At which biaxial strain in the (001) plane does the bulk modulus of InBN2 (P-4m2) reach 225.8 GPa, give or take 1.0 GPa? Calculations with PBEsol in Quantum ESPRESSO can answer that. The choice is limited to the settings that can actually be calculated, namely -1, -0.5, 0, +0.5 and +1 %.

The search opens at −1 %, with a result of 231.2 GPa. The opening run sat at one end of the range of settings, and its value was too high. With only one direction left to explore, we move to 0 %, which produces 220.0 GPa. A straight line through the last two runs reaches the target at about −0.52 %. The nearest available setting is −0.5 %, which gives 225.5 GPa. This is close enough to the target of 225.8 GPa, and the search stops.